Matching a wanted defect formation energy with one of the point defects in crystals that contain nitrogen

Which of 14 point defects in crystals that contain nitrogen has a defect formation energy of 3.9 eV, within 0.2 eV? We calculate the defect formation energy for one candidate at a time, with PET-OMat-S in UPET. We start from the outward shift of the neighbours values of the candidates, which come from earlier calculations:

```
candidate	crystal structure	defect	mean outward shift of neighbours (Å)
Hf2Nb2PC2N	I4/mmm	N-on-P antisite, cell of 32 atoms	-0.166
Ta2CN	Cmc2_1	C-on-N antisite, cell of 32 atoms	0.000
Y2Sc2InN5	C2/m	N vacancy (next to 2 Sc and 4 Y), cell of 29 atoms	0.067
Al2InN3	P3m1	Al vacancy (site 3 of 4), cell of 47 atoms	0.215
Sc4In3N7	R-3m	N vacancy (site 1 of 4), cell of 41 atoms	0.104
Hf4CN3	I4/mmm	Hf vacancy (next to 2 C and 4 N), cell of 31 atoms	0.073
Zr6CN3	R3	N vacancy (site 1 of 3), cell of 29 atoms	0.068
Al2GaN3	P3m1	N vacancy (site 3 of 6), cell of 47 atoms	-0.014
Si4GeSnN8	R3m	N vacancy (next to 3 Si and 1 Sn), cell of 27 atoms	0.013
Al3BN4	P-42m	Al vacancy (site 2 of 2), +2.4% biaxial strain in the (001) plane, cell of 31 atoms	0.175
Ta3Nb2VN6	P3	Nb vacancy (6-fold site), cell of 35 atoms	0.044
AlGa2N3	Imm2	N vacancy (next to 2 Al and 2 Ga), cell of 29 atoms	-0.017
Al4In2P5N	Cm	P-on-Al antisite (site 3 of 4), cell of 24 atoms	-0.042
AlIn2N3	Cmc2_1	N vacancy (next to 2 Al and 2 In), cell of 23 atoms	0.017
```

We can use a trend from earlier results: in point defects in crystals that contain nitrogen, a larger outward shift of the neighbours usually comes with a higher defect formation energy.

The first candidate is the N-on-P antisite in Hf2Nb2PC2N, with a defect formation energy of -2.1 eV.

Too low. We pick a crystal with a larger outward shift of the neighbours, the N vacancy in Y2Sc2InN5 (0.067 Å), and get 3.8 eV.

This crystal meets the target within the tolerance, and the search ends after two runs.